The share of Nb replaced by V at which the entropy at 298 K of NbFeSb (half-Heusler) reaches 29.08 J/(K·mol of atoms), within 0.05 J/(K·mol of atoms), was determined from PET-OMAD-S calculations performed with UPET. Runs can be performed only at the settings 0, 25, 50, 75 and 100 %, and no intermediate values are accessible.

The search was started at 75 %, where 28.38 J/(K·mol of atoms) was found. A second run at 50 % was made to determine the direction, since the first value was too low. It yielded 28.63 J/(K·mol of atoms). Linear estimation from the last two runs gives approximately 5 %. The calculation was therefore performed at 0 %, the nearest setting available, and gave 29.11 J/(K·mol of atoms). With this value, the target is reproduced within the tolerance, and the search was terminated.